At which pressure does Nb3VN4 (R-3m) have a lattice parameter a of 3.020 Å, within 0.002 Å? To find out, we run PBEsol calculations in VASP 6.6.1 at several settings. Here the available settings are 0, 5, 10 and 15 GPa, and results exist for no others.

The first run, at 0 GPa, gives 3.048 Å. We know that pressure usually shortens the lattice parameters. With the value so far too high, this tells us to continue with 5 GPa, and that run yields 3.033 Å. On a straight line through the last two points, the target lies at about 9.3 GPa. The closest setting we can use is 10 GPa, and there the result is 3.019 Å. With this result inside the tolerance, the search is finished.

In order of execution, the runs just described are summarised below.

\begin{tabular}{lr}
\hline
pressure (GPa) & a (Å) \\
\hline
0 & 3.048 \\
5 & 3.033 \\
10 & 3.019 \\
\hline
\end{tabular}